# A crystal with the target formation energy among crystals that contain lithium

I looked for a crystal among 8 crystals that contain lithium with a formation energy of −0.76 eV/atom, within 0.04 eV/atom, calculating the formation energy for one candidate at a time with r2SCAN in VASP 6.6.1. For all candidates, the mean atomic mass is known beforehand. The values are listed below.

| candidate | structure | mean atomic mass (u) |
|---|---|---|
| Li2AgPSe4 | I-42m | 58.58 |
| LiIn2Ge | Heusler | 77.30 |
| Li2ScSbS4 | C2/m | 38.60 |
| Li2TaNbO6 | Fm-3m | 38.37 |
| KLi3Br4 | Pm-3m | 47.44 |
| Li2GaBiO4 | P-3m1 | 44.57 |
| LiAsO3 | R-3 | 25.97 |
| Li2AgSbBr6 | Fm-3m | 72.29 |

In earlier results for crystals that contain lithium, the ones whose mean atomic mass is higher mostly have a formation energy that is higher. This trend, which I apply only within crystals that contain lithium, guided the choice.

Starting with Li2TaNbO6, I obtain −2.74 eV/atom. The value is below the target. Moving to a higher mean atomic mass, I calculated LiIn2Ge, whose mean atomic mass is 77.30 u, and found 0.00 eV/atom. A straight line through the last two results puts the target at a mean atomic mass of about 66.50 u. Of the remaining candidates, Li2AgSbBr6 comes nearest (72.29 u), and it gives −0.89 eV/atom. Based on the results so far and the rule that guided the search, the crystal I was looking for should have a mean atomic mass between 72.29 u and 77.30 u. None of the candidates I had not yet tried falls in that range, so I ended the search after three runs. The closest result was that of Li2AgSbBr6, with −0.89 eV/atom.